Reaching a chosen uniaxial stress in Sn2SeS3 (Pmc2_1) by adjusting strain along [010] under uniaxial stress

At which strain along [010] under uniaxial stress does the uniaxial stress of Sn2SeS3 (Pmc2_1) reach 1.5 GPa, within 0.2 GPa? To answer this, calculations with SevenNet-0+D3(BJ) in SevenNet 0.13.0 are run at several settings. A run is possible at each of -2, -1, +1 and +2 %, and these are the only settings we can use.

At +1 %, the initial run gives a value of 0.8 GPa.
The result up to this point is too low. It is known that more stretching needs more tensile stress, so the setting has to be shifted accordingly, and with +2 % the calculation gives 1.6 GPa.
This lies within the tolerance of the target, so the search ends here.
By interpolating between the results, we estimate that 1.5 GPa exactly would correspond to about +1.88 %.